Runs with r2SCAN in VASP are to find the biaxial strain in the (0001) plane at which the Fermi velocity of VAsCl (P3m1) is 1.966 ×10⁵ m/s, within 0.007 ×10⁵ m/s. Geometries come from an earlier relaxation with PBE+D3(BJ). Only -2, -1, 0, +1 and +2 % are available as settings.

Beginning at 0 %: 2.207 ×10⁵ m/s. Above target, direction unknown. Second run at −1 %: 2.470 ×10⁵ m/s. The last two points, joined by a straight line, give about +0.9 %. Closest available is +1 %, giving 1.968 ×10⁵ m/s. The target of 1.966 ×10⁵ m/s is met within tolerance, so the search stops here.